**Screening of crystals that contain oxygen for band gap**

The search seeks, among 14 crystals that contain oxygen, one with a band gap of 2.712 eV to within 0.200 eV, calculating each candidate in turn with PBE+rVV10L in VASP. Before these calculations, the structures were relaxed with PBE+D3(BJ).

The table lists the known mean atomic mass of every candidate.

```
candidate  structure  mean atomic mass (u)
LiAsO2          P3m1                 28.46
NaBH4O4       P2_1/c                 10.18
LiBiO2         P-6m2                 61.98
SbBrO         P4/nmm                 72.55
TaAlO4         P-6m2                 45.32
Nb2O5         P2_1/m                 37.97
SnO2       CdI2 type                 50.24
SnO           P4/nmm                 67.35
MgSnO2        P2_1/m                 43.75
HfTi2GeO8       Pmm2                 39.57
Se5O              C2                 68.48
Ta2O5         P2_1/m                 63.13
AsPO4           Pnma                 28.32
LiPO2           P3m1                 17.48
```

Among crystals that contain oxygen, a higher mean atomic mass has mostly gone with a smaller band gap in earlier results. The choice of candidates follows this rule. For SnO, the first candidate, the band gap comes out as 0.000 eV. To raise the result, AsPO4, with a lower mean atomic mass of 28.32 u, is calculated next: 4.629 eV. A straight line through the last two results puts the target at a mean atomic mass of about 44.48 u. Of those left, MgSnO2 comes nearest (43.75 u) and gives 1.657 eV. The last two results, joined by a straight line, point to a mean atomic mass near 38.27 u. Among those left, Nb2O5 at 37.97 u is closest, and it gives 2.705 eV. This meets the target of 2.712 eV within the tolerance, so the crystal is the one looked for.